The aim is to find, among 12 films that contain lead, a crystal whose electron affinity is within 0.10 eV of 2.00 eV. Each candidate is calculated in turn with PBEsol in VASP. The band gap of each candidate, known from earlier calculations, is listed below.

```
candidate          crystal structure                     film  band gap (eV)
Ba3Pb2S5(110)                      –  11 Å, Pb at the surface            0.6
PbS(001)                   rock salt                    8.9 Å            0.9
PbO2(001)                     rutile                    3.4 Å            1.1
Sn2Pb3Se4S(11-20)                R3m                    8.5 Å            0.8
CdPbTeS(11-20)                   R3m                    4.2 Å            1.6
Pb3Te2Se(10-10)                P-3m1                   11.6 Å            0.4
PbF2(001)                   P4_12_12                    8.0 Å            4.4
HfPbO3(001)                     Pnma                    5.8 Å            3.6
PbHCl(11-20)                P6_3/mmc                    5.9 Å            0.5
Pb4SeS3(10-10)                  R-3m                    6.1 Å            0.4
CsPbBr3(100)                  I4/mcm                   16.2 Å            2.1
Pb5Se4S(110)                  I4/mmm                   12.1 Å            0.8
```

Earlier results for films that contain lead show that those with a larger band gap mostly have a smaller electron affinity, which guides the choice.

For the first candidate, Ba3Pb2S5(110), the electron affinity is 4.63 eV. Being too high, the result calls for a larger band gap. PbF2(001), with 4.4 eV, gives 2.02 eV. The search therefore ends here, with this crystal as the one sought.